The target is a change in volume per atom of -8.5 % for Sc2AlP3 (P-6m2), within 0.3 %. The setting to vary is the pressure. Each run uses PET-OMAD-S in UPET. Runs are possible only at 2.5, 5, 7.5 and 10 GPa.

The calculation at 5 GPa comes first. It gives -4.7 %. Too high. One point cannot show the direction. We try 2.5 GPa and get -2.5 %. A straight line through the last two runs reaches the target at about 9.3 GPa. The nearest available setting is 10 GPa. It gives -8.5 %. This meets the target -8.5 %. No further runs are needed.